Here we have 14 crystals of space group P6_3/mmc, and we look for one with a mean nearest-neighbour distance of 1.9931 Å, within 0.0300 Å. The mean nearest-neighbour distance is calculated for one candidate at a time with SevenNet-0 in SevenNet.

Here is the mean atomic mass of each candidate, which is already known:

```
candidate  mean atomic mass (u)
Sc2GaC                       43
NaFeSn                       66
ZrRu2                        98
ScZn4InO7                    41
LiCuS                        34
ZrMn2                        67
InCuAu                      125
TiGe                         60
Ag2AuSn3                    128
TiMo2N                       63
Mg4ScAlO7                    22
ScInSe3                      79
CaMg2                        30
Ni2AuSn3                    112
```

To choose well, we use what earlier results show for crystals of space group P6_3/mmc, namely that a higher mean atomic mass mostly comes with a larger mean nearest-neighbour distance.

First we calculate InCuAu and get a mean nearest-neighbour distance of 2.7155 Å.

The value is above the target. We move to a lower mean atomic mass and pick Sc2GaC, with 43 u, which gives 2.4809 Å.

That is too high, so next we try a crystal with a lower mean atomic mass: Mg4ScAlO7, whose mean atomic mass is 22 u. It gives 1.9675 Å.

So this is the crystal we were looking for, and the search stops here after three runs.